Here we look for the biaxial strain in the (0001) plane at which the minimum direct gap of WMoTe2Se2 (P-6m2) equals 0.639 eV, within 0.010 eV, based on LDA calculations in Elk. All calculations start from structures that had already been relaxed with PBE+D3(BJ). Runs are available only at the following settings: -2.25, -1.5, -0.75 and 0 %.

A first run at 0 % yields 0.557 eV.
The search started at one end of the range of settings. That first value was too low, so the search has to head the other way. Trying −0.75 % gives 0.645 eV.
That is within the tolerance of the target, so the search ends after two runs in total.